At which strain along [100] under uniaxial stress does the mean nearest-neighbour distance of BaZnSO (Cmcm) reach 2.2485 Å, within 0.0004 Å? Calculations with LDA in SIESTA answer this. Keep in mind that the crystal can be computed at -3, -2, -1 and 0 % only.

We start at 0 %. The result is 2.2547 Å.

The value so far is too high. Since stretching a crystal usually moves its atoms apart, the next setting to try is -1 %, which gives 2.2517 Å.

A straight line through the last two runs reaches the target at about -2.1 %. The nearest available setting is -2 %, which gives 2.2488 Å.

This is within the tolerance of the target, so the search ends here.

For reference, all runs from this solution are collected here in the order they were carried out.

```
strain (%)  mean nearest-neighbour distance (Å)
0                                        2.2547
-1                                       2.2517
-2                                       2.2488
```